For a set of 9 crystals of four elements, the task is to find one with an effective hole mass of 1.3 mₑ, within 0.1 mₑ. Candidates are calculated one by one with LDA in VASP 6.6.1. Earlier calculations give the following values of band gap for the candidates.

```
candidate	band gap (eV)
Li2HfMoO6 (R-3)	2.16
SrLi2GeS4 (I-42m)	1.88
Ca2Mg4Te3S3 (C2/m)	1.34
YAlGa2P4 (Pm)	0.81
Si2GeSnO8 (Pmmm)	2.59
ZrTi2Pb3O9 (P4/mmm)	1.51
CaCdSi2O6 (C2/c)	3.60
CsHgSbS3 (Cmc2_1)	1.17
Mg3Zn2CdSe6 (P3m1)	1.21
```

Among crystals of four elements, a larger band gap has mostly come with a larger effective hole mass in earlier results. The search used this to decide which candidate to try. For the first candidate, Ca2Mg4Te3S3, the result is 0.4 mₑ. Too low, so a crystal with a larger band gap is tried: Si2GeSnO8, at 2.59 eV, which gives 1.3 mₑ. The result matches the target of 1.3 mₑ within the tolerance, so this crystal is the one sought.